**Which of the crystals that contain lead reaches a target elastic constant C11**

We search 12 crystals that contain lead for one with an elastic constant C11 of 95 GPa within 2 GPa, calculating the elastic constant C11 with PBEsol in SIESTA 5.4.2 for one candidate at a time. Earlier calculations report the volume per atom of all candidates, and the table below summarises these values.

```
candidate          structure  volume per atom (Å³)
Li2LaPb              Heusler                  22.0
Sn4Pb                  I-4m2                  36.7
InPb                    R-3m                  28.6
Ba3Hf2PbO9            P4/mmm                  14.9
Pb2TeS                P4/mmm                  30.4
BaPbP                  P-6m2                  31.2
MgSnPbS3                P3m1                  22.8
MgPbSeS                  R3m                  23.4
La3Pb             Cu3Au type                  31.8
SnPb2Se3               P-3m1                  28.4
LiPbBr3     cubic perovskite                  40.0
NaPb3             Cu3Au type                  28.9
```

For crystals that contain lead, earlier results link a larger volume per atom to a lower elastic constant C11 in most cases, which directs the search. The search begins with Ba3Hf2PbO9, which yields 301 GPa. Being above the target, this points to a crystal with a larger volume per atom, and La3Pb, at 31.8 Å³, yields 67 GPa. The straight line through the last two results meets the target at a volume per atom of about 29.8 Å³, so Pb2TeS, with 30.4 Å³, comes next. It gives 88 GPa. To bring the value up, we select NaPb3, whose volume per atom of 28.9 Å³ is smaller, and obtain 45 GPa. The calculation for NaPb3 runs against the rule of thumb and moves away from the target, so factors besides volume per atom play a role. We continue. Being below the target, this points to a crystal with a smaller volume per atom, and MgPbSeS, at 23.4 Å³, yields 100 GPa. This is too high, so we turn to a crystal with a larger volume per atom: SnPb2Se3, with 28.4 Å³, gives 94 GPa. This crystal is the one sought, and the search ends.